Aim: find the pressure at which KTaO3 (cubic perovskite) has a volume per atom of 10.9 Å³, within 0.1 Å³, using PBE in the unnamed code. We can run at -2, -1, 0, 1.8, 4.2, 7, 9, 15, 18, 30, 50, 60, 75 and 100 GPa only.

Starting at 0 GPa gives 13.0 Å³. The value so far is too high. Since pressure lowers the volume per atom, the next run uses 15 GPa, which gives 12.2 Å³.

The linear estimate from the last two runs is about 39.4 GPa, so the next run is at 30 GPa, the nearest setting: 11.5 Å³. A straight line through the two latest runs hits the target at about 42.9 GPa. At 50 GPa, the nearest available setting, the result is 10.9 Å³. With this result inside the tolerance, the search is complete.